We look for the share of Se replaced by P at which the lattice parameter c of Se (P3_221) reaches 5.053 Å, within 0.005 Å, using PBE+D3(BJ) in GPAW. We can run at 0, 3.7, 5.56 and 11.11 % only.

A first run at 11.11 % returns 5.025 Å. Since the opening run used a limiting setting and its value was too low, only one side is left to try. Running 3.7 % next gives 5.056 Å. This lies within the tolerance of the target, so the search ends after two runs.